Target: a minimum direct gap of 0.716 eV for GaBSbAs (R3m), to within 0.010 eV. Variable: biaxial strain in the (0001) plane. Calculations: LDA, CP2K 2026.2. Calculations are available only at 0, +0.8, +1.6 and +2.4 %.

The search begins at 0 % with a result of 0.889 eV.
Run 1 was placed at a boundary setting and returned a value above the target. All remaining candidates lie on one side of it. The next run, at +1.6 %, returned 0.710 eV.
This meets the target within the tolerance. No further runs were made.
The setting for exactly 0.716 eV, interpolated from the runs, is about +1.546 %.